# Exercise: the strain along [0001] under uniaxial stress that gives MgGeN2 (R-3m) a chosen uniaxial stress

Find the strain along [0001] under uniaxial stress at which MgGeN2 (R-3m) has a uniaxial stress of 6.047 GPa, within 0.700 GPa. The runs use PBE in VASP 6.6.1. The available settings are limited to -1.6, -0.8, +0.8 and +1.6 %.

The first run, at −1.6 %, gives −6.658 GPa. Because more stretching needs more tensile stress, a result that is too low calls for +0.8 % next. It gives 3.216 GPa. Drawing a straight line through the last two points puts the target near +1.49 %. We run the nearest setting, +1.6 %, and get 6.375 GPa. This is within the tolerance, and the search stops here, after three runs.